Which of 12 crystals of space group P4mm that contain copper has a c-axis phonon-limited resistivity at 300 K of 68.48 μΩ cm, within 1.00 μΩ cm? The c-axis phonon-limited resistivity at 300 K is calculated with PBEsol in the unnamed plane-wave code, one candidate at a time. Earlier calculations have given the Fermi velocity for every candidate. These values are collected below.

```
candidate  mean Fermi velocity (×10⁵ m/s)
AlCu2Ag                              11.0
Cu2PtRh                               2.9
TaAlNiCu                              4.5
CoCu2Mo                               3.2
TiCuRuW                               3.7
TaAlCuAg                              6.5
TaCuW2                                3.9
Ta2CuRu                               3.9
NbAlCuAg                              6.4
Ti2AlCu                               2.4
NbAlCuRh                              4.0
TaAlCoCu                              3.6
```

Among crystals of space group P4mm that contain copper, those with a higher Fermi velocity have mostly been found to have a lower c-axis phonon-limited resistivity at 300 K. The choice is guided accordingly. For CoCu2Mo, the first candidate, a c-axis phonon-limited resistivity at 300 K of 31.44 μΩ cm is calculated. Too low a value calls for a lower Fermi velocity, and Ti2AlCu, with 2.4 ×10⁵ m/s, is calculated next, yielding 68.38 μΩ cm. This crystal is accordingly taken as the one that was looked for, and no further crystals are examined.